## Finding the biaxial strain in the (0001) plane that gives VN (P6_3/mmc) a chosen mean nearest-neighbour distance

At which biaxial strain in the (0001) plane does the mean nearest-neighbour distance of VN (P6_3/mmc) come to 2.0680 Å? The tolerance is 0.0007 Å. To answer this, I ran PBE calculations in VASP 6.6.1. Results can be computed for 0, +0.5, +1 and +1.5 %, but not for any other setting.

I started at 0 %. This gives 2.0636 Å.

So far the result is too low. Since stretching a crystal usually moves its atoms apart, the next setting should be +0.5 %. The run with +0.5 % gives 2.0684 Å.

This value is close enough to 2.0680 Å. No further runs are needed.